# Tuning the work function of NbSe2 (P6_3/mmc) by number of layers

To establish the number of layers at which the work function of NbSe2 (P6_3/mmc) equaled 5.777 eV to within 0.005 eV, a series of LDA calculations was run in VASP. Only the settings 1, 2, 3 and 4 layers were available for the calculations.

A first calculation was performed at 4 layers and yielded 5.876 eV. An extreme setting was used first, and its result was too high. This left settings on one side only. Of these, 3 layers was calculated next, with a result of 5.863 eV. Continuing in the same direction beyond the last setting, a run at 2 layers gave 5.840 eV. The previous step moved toward the target without reaching it. A run further along, at 1 layer, yielded 5.777 eV. The target of 5.777 eV was thus met within the tolerance, and no further runs were made.